Which of the crystals of two elements has the wanted c-axis product of resistivity and mean free path

So here's the problem: of 11 crystals of two elements, which one has a c-axis product of resistivity and mean free path of 9.762 ×10⁻¹⁶ Ω m², to within 0.300 ×10⁻¹⁶ Ω m²? We'll compute the c-axis product of resistivity and mean free path one candidate at a time, with PBE in VASP. Earlier calculations give us the volume per atom for each candidate. They are collected here:

```json
[
  {"candidate": "AgW4 (I4/m)", "volume per atom (Å³)": 16.5},
  {"candidate": "TiCu (P3m1)", "volume per atom (Å³)": 14.7},
  {"candidate": "Hf2Zn (I4/mmm)", "volume per atom (Å³)": 19.8},
  {"candidate": "Ti5Al (P-62m)", "volume per atom (Å³)": 16.9},
  {"candidate": "Co2Cu (CdI2 type)", "volume per atom (Å³)": 11.3},
  {"candidate": "RuMo (P3m1)", "volume per atom (Å³)": 14.9},
  {"candidate": "PdIr (P4/mmm)", "volume per atom (Å³)": 14.8},
  {"candidate": "CoCu (I4_1/amd)", "volume per atom (Å³)": 11.4},
  {"candidate": "NiPt (R-3m)", "volume per atom (Å³)": 13.6},
  {"candidate": "AuPd (P4/mmm)", "volume per atom (Å³)": 16.5},
  {"candidate": "LiZn5 (P-62m)", "volume per atom (Å³)": 14.6}
]
```

The choice is guided by earlier results for crystals of two elements, in which a larger volume per atom mostly came with a larger c-axis product of resistivity and mean free path.

So we try Hf2Zn first, and the c-axis product of resistivity and mean free path is 18.915 ×10⁻¹⁶ Ω m². Since that's too high, we look for a smaller volume per atom. For LiZn5 the volume per atom is 14.6 Å³, and the result is 9.660 ×10⁻¹⁶ Ω m². That is within the tolerance, so this crystal is the one we were looking for, found after two runs.